### Screening crystals of space group Cm for a target volume per atom

The target is a volume per atom of 15.0 Å³ within 0.9 Å³. Candidates are 14 crystals of space group Cm, calculated successively with PET-OMat-S in UPET. The mean atomic mass, already known, is listed for each candidate:

```json
[
  {"candidate": "YAlGaN3", "mean atomic mass (u)": 38},
  {"candidate": "Al2Ga3Sb2As2P", "mean atomic mass (u)": 69},
  {"candidate": "YGaIn2N4", "mean atomic mass (u)": 56},
  {"candidate": "Cd6Te5Se", "mean atomic mass (u)": 116},
  {"candidate": "Ta4WMoC2N4", "mean atomic mass (u)": 90},
  {"candidate": "Al6AsN5", "mean atomic mass (u)": 26},
  {"candidate": "TiMoH", "mean atomic mass (u)": 48},
  {"candidate": "MgZnCd2Se4", "mean atomic mass (u)": 79},
  {"candidate": "TaNb2Al7Co2", "mean atomic mass (u)": 56},
  {"candidate": "Al2In3As2P3", "mean atomic mass (u)": 64},
  {"candidate": "Ag4TeSe3S2", "mean atomic mass (u)": 86},
  {"candidate": "Si5SnPbC5", "mean atomic mass (u)": 44},
  {"candidate": "Si4Ge3Sn2C3", "mean atomic mass (u)": 50},
  {"candidate": "Sb4Te5Se", "mean atomic mass (u)": 120}
]
```

The choice is guided by earlier results for crystals of space group Cm: those with a higher mean atomic mass mostly have a larger volume per atom.

The calculation begins with Si5SnPbC5 and yields 13.6 Å³. The value is too low. TiMoH, with a higher mean atomic mass (48 u), gives 11.5 Å³. TiMoH departs from the expected trend, moving away from the target. Factors beyond the mean atomic mass matter, and the search continues. To raise the result, the next candidate has a higher mean atomic mass: YGaIn2N4 at 56 u, yielding 15.5 Å³. This crystal fulfils the requirement, and the search is complete after three runs.